# Screening crystals of three elements for a chosen formation energy

Our task is to find, among 15 crystals of three elements, a crystal whose formation energy equals -1.498 eV/atom within 0.090 eV/atom. Calculations with vdW-DF-cx in SIESTA 5.4.2 are carried out for one candidate at a time.

We have at our disposal the mean atomic mass of each candidate, listed in the table below.

| candidate | structure | mean atomic mass (u) |
|---|---|---|
| Sc2SnTe4 | R3m | 102.72 |
| GePb4C | P3m1 | 152.24 |
| CoSiGe | half-Heusler | 53.22 |
| In3Cu5O4 | C2/m | 60.52 |
| Cs3BrCl2 | Immm | 91.59 |
| Zr3HfCu2 | P2/m | 96.54 |
| MnBi2Te4 | R-3m | 140.47 |
| Ga2TeSe | P-3m1 | 86.50 |
| ZrTiGe2 | P4/mmm | 71.09 |
| KTaS3 | R3c | 63.25 |
| SrZrO3 | Imma | 45.37 |
| Na5In3O4 | C2/m | 43.62 |
| Cu5Au3Sn8 | P-3m1 | 116.14 |
| CsNiCl3 | P6_3/mmc | 59.59 |
| InAuSe2 | R3m | 117.43 |

For crystals of three elements, earlier results indicate that the formation energy is mostly higher where the mean atomic mass is higher. The choice of candidate is guided accordingly. The first candidate is SrZrO3. Its formation energy comes out as -3.589 eV/atom. Too low a value calls for a higher mean atomic mass. The next candidate is Cu5Au3Sn8, at 116.14 u, and it yields -0.042 eV/atom. A linear estimate from the last two results places the target near a mean atomic mass of 87.09 u. The closest remaining candidate is Ga2TeSe, with 86.50 u. It yields -0.440 eV/atom. This is too high, so a crystal with a lower mean atomic mass is taken next: CsNiCl3, with a mean atomic mass of 59.59 u. It gives -1.498 eV/atom. This meets the requirement, and the search is complete after four runs.